We want to find, among 14 crystals that contain selenium, a crystal with a band gap of 0.4 eV, allowing 0.1 eV either way. The band gap is calculated one candidate after another with PBE in Elk. The calculations were done on structures relaxed beforehand with a separate method, r2SCAN.

We begin with the mean atomic mass, already known for each candidate and collected in the table.

| candidate | mean atomic mass (u) |
|---|---|
| Zn4TeSe3 (P-43m) | 78.3 |
| HgSe (zinc blende) | 139.8 |
| CdSnSe2 (P4/mmm) | 97.3 |
| CaSe (rock salt) | 59.5 |
| CdSe (wurtzite) | 95.7 |
| SnPbSe2 (R-3m) | 121.0 |
| Ga2HgSe4 (I-4) | 93.7 |
| CdSe (rock salt) | 95.7 |
| ZnSn2Se3 (P-3m1) | 90.0 |
| BaCu2Se2 (I4/mmm) | 84.5 |
| ZnPbSeS (Pmm2) | 95.9 |
| MgSe (rock salt) | 51.6 |
| CdPbSeS (Pmm2) | 107.7 |
| ZnSe (zinc blende) | 72.2 |

For crystals that contain selenium, earlier results indicate that mean atomic mass and band gap mostly run against each other. A higher mean atomic mass tends to mean a smaller value of band gap, and we let this steer the search.

The first candidate is Zn4TeSe3, and its band gap comes out as 1.0 eV. This is too high, so we turn to a crystal with a higher mean atomic mass: CdSnSe2, whose mean atomic mass is 97.3 u. It gives 0.0 eV. Joining the last two results by a straight line, we expect the target near a mean atomic mass of 89.7 u. The closest remaining candidate is ZnSn2Se3, at 90.0 u, which yields 0.0 eV. The value lies below the target, so the next candidate should have a lower mean atomic mass. We take BaCu2Se2, with 84.5 u, and obtain 0.4 eV. With this result the search ends, since the crystal matches the target of 0.4 eV.